### Which strain along [11-20] under uniaxial stress gives MgTe (wurtzite) the mean nearest-neighbour distance we want?

For MgTe (wurtzite), which strain along [11-20] under uniaxial stress gives a mean nearest-neighbour distance of 2.7515 Å, within 0.0008 Å? I find out by running LDA calculations in VASP. I can only run the calculations at -3, -2, -1 and 0 %, so the answer must be picked from these settings.

I begin with 0 %, which yields 2.7626 Å. The value so far is too high. Since stretching a crystal usually moves its atoms apart, I know which side to search on, and I try -2 % next. It gives 2.7538 Å. I moved in the right direction but fell short, so the next run is at -3 %, further on. It gives 2.7496 Å. No setting reaches the target within the tolerance. The neighbouring settings -3 % and -2 % give results on either side of 2.7515 Å, but neither is close enough. The closest is -3 %, with 2.7496 Å. A straight line between the two results reaches 2.7515 Å at about -2.5 %.

I summarize the runs described so far in this table, keeping the order in which they were done.

```
strain (%)	mean nearest-neighbour distance (Å)
0	2.7626
-2	2.7538
-3	2.7496
```